**Screening films that contain tellurium for a target ionisation energy**

The task is to find, among 16 films that contain tellurium, one whose ionisation energy is 6.029 eV, within 0.060 eV. I calculate candidates one by one with HSEsol in VASP. Before these calculations, PBEsol serves to relax the crystal structures.

Earlier calculations give the band gap for each candidate, listed below.

| candidate | crystal structure | film | band gap (eV) |
|---|---|---|---|
| Zn2Hg2TeS3(11-20) | – | 8 Å, Te at the surface | 2.31 |
| Ge4SnTe5(010) | Cm | 8.4 Å | 0.87 |
| RbIn3Au2Te6(101) | – | 8 Å, Au at the surface | 1.85 |
| Zn5Te2S3(110) | – | 10 Å, Te at the surface | 1.98 |
| Cd3TeSe2(11-20) | P3m1 | 4.4 Å | 2.73 |
| PbTe(001) | rock salt | 16.1 Å | 1.14 |
| Pb4TeSe3(100) | C2/m | 21.4 Å | 0.93 |
| Hg2TeSe(11-20) | R3m | 6.7 Å | 1.33 |
| MgZnTe2(11-20) | R3m | 4.4 Å | 3.41 |
| BaTe(110) | rock salt | 4.9 Å | 3.05 |
| HgTe(110) | zinc blende | 6.9 Å | 1.38 |
| CdPbTeSe(11-20) | R3m | 4.3 Å | 2.16 |
| Cs2RbIn3Te6(101) | – | 8 Å, Cs at the surface | 2.04 |
| SnTe(001) | rock salt | 15.7 Å | 0.50 |
| HgCdTe2(100) | Pmn2_1 | 9.2 Å | 1.86 |
| Sn2TeSe(11-20) | R-3m | 8.7 Å | 0.90 |

Among films that contain tellurium, a larger band gap mostly goes with a higher ionisation energy, according to earlier results. That guides which candidate I try.

1. First comes Pb4TeSe3(100). Its ionisation energy is 5.413 eV.
2. That is too low, so I take a crystal with a larger band gap next: HgCdTe2(100), whose band gap is 1.86 eV. It gives 5.756 eV.
3. Going by a straight line through the last two results, the target lies near a band gap of 2.60 eV. The closest remaining candidate is Cd3TeSe2(11-20), at 2.73 eV, which gives 6.173 eV.
4. A straight line through the last two results puts the target at a band gap of about 2.43 eV. Of the crystals left, Zn2Hg2TeS3(11-20) comes nearest (2.31 eV), and it gives 6.016 eV.

This lies within the tolerance, so the search ends with this crystal after four runs.